Goal: find which of 12 crystals of space group P4/mmm has a density of 12.55 g/cm³, within 0.30 g/cm³. The density is calculated for one candidate at a time with PET-OMat-S in UPET 0.3.1.

Known mean atomic mass of each candidate:

| candidate | mean atomic mass (u) |
|---|---|
| Al2Ni3 | 46.0 |
| CdPt5P | 159.8 |
| La3TiAl2O9 | 44.2 |
| Co2RhRu | 80.5 |
| IrRuSi2 | 87.4 |
| Ta2Cu | 141.8 |
| CoPdSi4 | 46.3 |
| CoWSi2 | 74.7 |
| BaSrTa2O6 | 68.3 |
| Ga2RhRu | 85.9 |
| Mg2Ge2Te3Se | 82.0 |
| NaSrInHg | 106.5 |

In crystals of space group P4/mmm, mean atomic mass is a useful guide, since earlier results mostly pair a higher mean atomic mass with a higher density.

Starting with CoPdSi4: 5.36 g/cm³.

Since the value is too low, NaSrInHg is tried next for its higher mean atomic mass of 106.5 u. It gives 5.87 g/cm³.

To raise the result, the next crystal has a higher mean atomic mass: CdPt5P, at 159.8 u. Its calculation gives 16.50 g/cm³.

A straight line through the last two results puts the target at a mean atomic mass of about 140.0 u. Of those left, Ta2Cu comes nearest (141.8 u) and gives 13.04 g/cm³.

Target 12.55 g/cm³ not reached. The rule behind the search and the results to date point to a mean atomic mass between 106.5 u and 141.8 u. No untried candidate lies there. The closest result came from Ta2Cu, with 13.04 g/cm³.